## Strain along [010] under uniaxial stress as a control on the maximum zone-centre phonon frequency without LO shift of Si2Ge3Sn (Imm2)

This section traces a search for the strain along [010] under uniaxial stress at which the maximum zone-centre phonon frequency without LO shift of Si2Ge3Sn (Imm2) equals 410.39 cm⁻¹, within 0.70 cm⁻¹, based on LDA calculations performed in CP2K. It should be kept in mind that the calculations were restricted to -3, -2, -1 and 0 %.

Starting at -3 %, the result is 419.32 cm⁻¹. A value that is too high at the very end of the range leaves only one direction open. The search accordingly moves to -1 %, where the result is 410.71 cm⁻¹. That result is close enough to the target, so no further runs are needed. In total the search took two runs.